For GaAlN2 (P-4m2), we seek the strain along [001] under uniaxial stress at which the birefringence equals -0.0113 within 0.0007, using PBE calculations in VASP 6.6.1. For reference, the available settings are -3, -1.5, 0, +1.5 and +3 %, and no others.

At 0 %, the first calculation yields -0.0044. With the value too high and only one point so far, we add a run at -1.5 %, which gives -0.0088. A linear estimate based on the two most recent runs points to about -2.4 %. Running at the nearest setting, -3 %, gives -0.0110. That is close enough to the target of -0.0113, and the search stops here.